# Determination of the thickness of a film with (10-10) faces yielding a specified electron affinity for MgTe (wurtzite)

An electron affinity of 3.170 eV, within 0.020 eV, was sought for MgTe (wurtzite) by varying the thickness of a film with (10-10) faces. All runs were performed with LDA in VASP. The settings available for the runs are limited to 4, 7.9, 11.9 and 15.8 Å.

The first run, at 15.8 Å, gave 3.604 eV. With the first run placed at the end of the range and its value found to be too high, the settings on one side were excluded. The calculation at 11.9 Å followed and gave 3.579 eV. Since the last step approached the target without reaching it, the setting was moved further, to 4 Å, yielding 3.166 eV. This lies within the tolerance, and the search was ended after three runs.

All runs are summarized below in chronological order.

| thickness (Å) | electron affinity (eV) |
|---|---|
| 15.8 | 3.604 |
| 11.9 | 3.579 |
| 4 | 3.166 |